Which of the films that contain calcium has the wanted band gap

There are 10 films that contain calcium to choose from. We want one with a band gap of 2.2 eV, give or take 0.2 eV. We calculate one candidate at a time with PBEsol in Quantum ESPRESSO. We already have the mean nearest-neighbour distance for each candidate from earlier calculations. Here they are.

```
candidate       crystal structure                     film  mean nearest-neighbour distance (Å)
Sr2Ca3Si5(100)                  –  11 Å, Sr at the surface                               2.7252
KCaCO3F(11-20)                  –    8 Å, O at the surface                               1.7639
CaAlAs(11-20)                P3m1                    5.9 Å                               2.6362
Ca2Au2Pb(100)              P4/mbm                   11.9 Å                               2.9188
CaSi(001)                       –  10 Å, Ca at the surface                               2.7244
Ba2CaF6(11-20)              P-3m1                    4.2 Å                               2.3586
CaCuP(11-20)             P6_3/mmc                    4.0 Å                               2.3936
CaCo2As2(101)                   –  11 Å, As at the surface                               2.3838
SrCa3O4(010)                 C2/m                    3.4 Å                               2.1556
CaPbS2(11-20)                R-3m                    6.1 Å                               2.7880
```

I used a trend from earlier results for films that contain calcium. In these, a larger mean nearest-neighbour distance mostly comes with a smaller band gap. Our first candidate is KCaCO3F(11-20), with a calculated band gap of 4.0 eV. Since the result is too high, we look for a larger mean nearest-neighbour distance. SrCa3O4(010) has 2.1556 Å. Its result is 2.3 eV. This is within the tolerance of the target. So this is the crystal we were looking for.